Among 12 crystals that contain indium, one with a density of states near the Fermi level of 0.50 states/eV per atom, within 0.02 states/eV per atom, is sought. Candidates are calculated one at a time with PBE in PySCF. Geometries come from a prior relaxation with PBEsol. The mean atomic mass of each candidate is already known:

\begin{tabular}{lr}
\hline
candidate & mean atomic mass (u) \\
\hline
In2SbP (R3m) & 95.59 \\
InSb (Imm2) & 118.29 \\
InCu (P3m1) & 89.18 \\
In2Cu3Au (P-6m2) & 102.87 \\
InCu2Au (P3m1) & 109.72 \\
In2B2SbP3 (Fmm2) & 58.24 \\
InAuPd2 (P3m1) & 131.16 \\
InPt3 (Cu3Au type) & 175.01 \\
InGe (I-4m2) & 93.72 \\
HfIn (Pnma) & 146.66 \\
InCu (CsCl type) & 89.18 \\
GaIn2SbN2 (P3m1) & 74.86 \\
\hline
\end{tabular}

In earlier results for crystals that contain indium, the density of states near the Fermi level is mostly higher where the mean atomic mass is higher. Candidates are chosen accordingly.

The first candidate is In2B2SbP3, with a density of states near the Fermi level of 0.40 states/eV per atom.

Since the value is too low, the search moves to a higher mean atomic mass: GaIn2SbN2 (74.86 u), giving 0.21 states/eV per atom.

GaIn2SbN2 moved the result away from the target, so the mean atomic mass is not the only factor. The search continues. Since the value is too low, the search moves to a higher mean atomic mass: InSb (118.29 u), giving 0.40 states/eV per atom.

A straight line through the last two results puts the target at a mean atomic mass of about 141.15 u. Of those left, HfIn comes nearest (146.66 u) and gives 0.59 states/eV per atom.

By a straight line through the last two results, the target lies at a mean atomic mass of about 133.22 u. InAuPd2 (131.16 u) is nearest and yields 0.52 states/eV per atom.

The result is within the tolerance, and this crystal is the one sought.